**Finding the share of S replaced by P that gives YS (rock salt) a target density**

Question: at which share of S replaced by P does the density of YS (rock salt) reach 4.957 g/cm³, within 0.020 g/cm³? We answer it with calculations using PET-OMAD-S in UPET. The available settings are 0, 25, 50, 75 and 100 %. There are no runs at any other setting.

The first run is at 100 % and gives 4.527 g/cm³. We started at one end of the settings and landed too low. So the search continues on the only side left, with 50 %, giving 4.722 g/cm³.

That moved toward the target without reaching it. The next run, further on at 25 %, gives 4.833 g/cm³. The last step helped but fell short, so 0 % next. It gives 4.943 g/cm³. Inside the tolerance. The search finishes after four runs.

Here are all the runs from above, in the order they were done.

```
share replaced (%)  density (g/cm³)
100                           4.527
50                            4.722
25                            4.833
0                             4.943
```